# Which of the crystals of space group I4_1md has the transverse speed of sound we need

My goal was to find, among 12 crystals of space group I4_1md, one whose transverse speed of sound comes to 2.825 km/s within 0.070 km/s. I ran PET-OMat-S calculations in UPET for one candidate at a time.

The table below lists the volume per atom of each candidate, which I took from earlier calculations.

| candidate | volume per atom (Å³) |
|---|---|
| ScTaO4 | 12.16 |
| YRhAs | 20.25 |
| Al2TeS2 | 26.29 |
| TaP | 15.93 |
| NbVO4 | 11.65 |
| TiNbO4 | 11.55 |
| HfVO4 | 11.52 |
| NbP | 16.15 |
| TaAs | 17.64 |
| WP | 14.68 |
| TiWN | 12.32 |
| MoSnO4 | 12.28 |

From what we already know about crystals of space group I4_1md, a lower transverse speed of sound usually comes with a larger volume per atom. That guided the next pick.

1. I started with WP, whose transverse speed of sound came out at 2.984 km/s.
2. That was too high. I tried TaP next, with a volume per atom of 15.93 Å³, which is larger, and found 3.251 km/s.
3. The result for TaP moved away from the target, against the rule of thumb, so the volume per atom clearly isn't all that counts. I carried on with the search. Since the result is too high, the next candidate should have a larger volume per atom. TaAs, at 17.64 Å³, gives 2.795 km/s.

So this one fits, and I did not need to look further.